Calculations with PET-OMAD-S in UPET are run on one candidate at a time to find which of 13 crystals that contain tantalum has a mean nearest-neighbour distance of 2.4694 Å, within 0.0300 Å. Each candidate's mean atomic mass is known in advance:

| candidate | structure | mean atomic mass (u) |
|---|---|---|
| TaWMoAs3 | P3m1 | 114 |
| TaNbTeC | Imm2 | 103 |
| TiTaSi2Ge2 | F222 | 72 |
| Ta2NbMoP4 | Pmm2 | 84 |
| TaAlGe2O6 | Fm-3m | 45 |
| ScTaB2 | Pmn2_1 | 62 |
| K2TaAsO6 | Fm-3m | 43 |
| TaNb3C2N2 | Pmm2 | 64 |
| TaNb2AsO10 | Pm | 43 |
| Ta2AlGe | Immm | 115 |
| ZrTaN2 | C2/m | 75 |
| Zr2TaC3 | Immm | 67 |
| TiTaAl2 | I4/mmm | 71 |

Earlier results for crystals that contain tantalum show that those with a higher mean atomic mass mostly have a larger mean nearest-neighbour distance, which guides the choice. The search starts with ScTaB2, which gives 2.1225 Å. That is too low. The next candidate has a higher mean atomic mass: Ta2NbMoP4 (84 u), which gives 2.4855 Å. That matches the target of 2.4694 Å within the tolerance, so this is the crystal looked for, found after two runs.